### Picking out one of the crystals of three elements by its minimum direct gap

The task here is to pick out, from 11 crystals of three elements, one with a minimum direct gap of 1.253 eV to within 0.080 eV. The minimum direct gap is calculated one crystal after another, using r2SCAN+D3(BJ) in GPAW. The geometries used here were relaxed with PBE+D3(BJ) first. Each candidate's mean atomic mass is already available. The list:

```
candidate  structure  mean atomic mass (u)
Al2SeS          P3m1                    41
InAuCl4         R-3m                    76
SnSeS         P6_3mc                    77
MgSnO2          P4mm                    44
SbSeBr          Pnma                    94
Al2SeS        P2_1/m                    41
AlAuBr4         Cmmm                    91
CaCdCl4         C2/m                    49
GaIn3Se4        P3m1                    91
Bi2Te2Se        R-3m                   150
GeSn3O8         P2/m                    46
```

Past results on crystals of three elements point one way. A higher mean atomic mass usually comes with a smaller minimum direct gap, and that helps decide what to try.

1. Starting with GeSn3O8, the calculated minimum direct gap is 2.421 eV.
2. The result is above the target, so the next candidate should have a higher mean atomic mass. SnSeS has 77 u and comes out at 1.207 eV.

This crystal fits the target of 1.253 eV. The search ends here.